The biaxial strain in the (0001) plane at which ScGa2InO6 (R3) reaches a given volume per atom

At what biaxial strain in the (0001) plane does the volume per atom of ScGa2InO6 (R3) come to 11.427 Å³, within 0.020 Å³? This is answered by calculations with PBE, carried out in VASP. The settings covered by the runs are -1.5, -0.75, 0, +0.75 and +1.5 %. No other settings can be checked with this data.

The search starts at -0.75 %, where the result is 11.227 Å³. The value so far is too low. Since stretching a crystal usually gives it more volume, the next run uses 0 %, which gives 11.327 Å³. Following a straight line through the two most recent runs, the target would be met at roughly +0.75 %. At +0.75 %, the nearest setting, the result is 11.428 Å³. Since this falls within the tolerance, the search is complete.